The goal is the pressure at which LiInO (P4/mmm) has a density of 5.946 g/cm³, to within 0.030 g/cm³. Runs use PBEsol in VASP. Runs are only possible at the settings 0, 2.5, 5, 7.5 and 10 GPa.

We start at 0 GPa and obtain 5.762 g/cm³. The value so far is too low. Since pressure raises the density, the next setting is 2.5 GPa, which gives 5.950 g/cm³. This meets the target of 5.946 g/cm³ within tolerance, and the search ends after two runs in total. Between the runs, exactly 5.946 g/cm³ corresponds to about 2.45 GPa.